We look for the biaxial strain in the (100) plane at which GeO2 (rutile) has a band gap of 2.55 eV, within 0.03 eV. The runs use HSE06@PBE in GPAW. The structures used here are those relaxed with PBE. Only the following settings are available for calculation: -1, 0, +1 and +2 %.

First run: 0 %, result 2.96 eV.

The value is too high, and the direction is not yet known. A second run at -1 % gives 3.16 eV.

Fitting a straight line to the last two runs gives roughly +2.0 %. The closest setting is +2 %, where the value is 2.56 eV.

The tolerance is met, so no further run is needed.

The following table gives all runs in chronological order.

```
strain (%)  band gap (eV)
0                    2.96
-1                   3.16
2                    2.56
```